Search among crystals of space group P-3m1 that contain sulfur for a target entropy at 298 K

The aim is to find, among 13 crystals of space group P-3m1 that contain sulfur, one with an entropy at 298 K of 48 J/(K·mol of atoms), within 1 J/(K·mol of atoms). Candidates are calculated one by one with PET-OMAD-S in UPET. Each candidate's mean atomic mass is available in advance, as listed here.

```json
[
  {"candidate": "Pb3Te2S", "mean atomic mass (u)": 151},
  {"candidate": "Cd2SnS3", "mean atomic mass (u)": 73},
  {"candidate": "SnPb2SeS2", "mean atomic mass (u)": 113},
  {"candidate": "Bi2SO2", "mean atomic mass (u)": 96},
  {"candidate": "La2S3", "mean atomic mass (u)": 75},
  {"candidate": "Sn3Te2S", "mean atomic mass (u)": 107},
  {"candidate": "MgPb2S3", "mean atomic mass (u)": 89},
  {"candidate": "La2SO2", "mean atomic mass (u)": 68},
  {"candidate": "CdPb2S3", "mean atomic mass (u)": 104},
  {"candidate": "SnPb2S3", "mean atomic mass (u)": 105},
  {"candidate": "CdPb2SeS2", "mean atomic mass (u)": 112},
  {"candidate": "Mg2SnS3", "mean atomic mass (u)": 44},
  {"candidate": "MgPb2SeS2", "mean atomic mass (u)": 97}
]
```

In earlier results for crystals of space group P-3m1 that contain sulfur, the entropy at 298 K is mostly higher when the mean atomic mass is higher. This is used to choose the next candidate. The first candidate is Mg2SnS3, with a calculated entropy at 298 K of 31 J/(K·mol of atoms). The value is below the target, so Sn3Te2S comes next. Its mean atomic mass, 107 u, is higher, and its result is 48 J/(K·mol of atoms). The target value 48 J/(K·mol of atoms) is met by this crystal, and the search stops.